Among 12 crystals of three elements, I looked for one with a transverse speed of sound of 1.613 km/s to within 0.100 km/s, running PET-OMAD-S in UPET 0.3.1 on one candidate after the other. The mean atomic mass is already known for every candidate and is listed below.

| candidate | mean atomic mass (u) |
|---|---|
| B2PN (P-4m2) | 17 |
| KIn6Ag4 (P-6m2) | 105 |
| Cu3SbTe4 (I-42m) | 103 |
| SrGa3Pt (I4mm) | 98 |
| FeAsS (P2_1/c) | 54 |
| VRuN (P4/nmm) | 55 |
| InAgS2 (I-42d) | 72 |
| Zr2Nb4C3 (P-3m1) | 66 |
| Zn3HgSe4 (P3m1) | 89 |
| BaFe2As2 (I4/mmm) | 80 |
| LiRhO2 (R-3m) | 35 |
| TiTa2Si6 (C222) | 64 |

Earlier results for crystals of three elements show that those with a higher mean atomic mass mostly have a lower transverse speed of sound. That guides the choice of the next candidate. Starting with BaFe2As2, the calculated transverse speed of sound is 2.390 km/s. To bring the value down, the next candidate has a higher mean atomic mass: SrGa3Pt (98 u). The result is 1.872 km/s. That is too high, so the next pick has a higher mean atomic mass: Cu3SbTe4, with 103 u. It gives 1.656 km/s. After three runs, the target is met by Cu3SbTe4 with 1.656 km/s.